**Finding the strain along [110] under uniaxial stress at which SrSe (rock salt) has a desired volume per atom**

To establish the strain along [110] under uniaxial stress at which the volume per atom of SrSe (rock salt) equaled 30.119 Å³ to within 0.020 Å³, a series of r2SCAN+D3(BJ) calculations was run in GPAW. Only the settings -2.4, -1.6, -0.8 and 0 % were available for the calculations.

The search began at -2.4 %, which gave 30.004 Å³.
The next step followed from the fact that stretching a crystal usually gives it more volume. Given that the value so far was too low, -1.6 % was evaluated and produced 30.122 Å³.
This value fell within the tolerance, so the search was concluded after two runs.
Exactly 30.119 Å³ would be reached at about -1.620 %, as estimated by interpolation between the runs.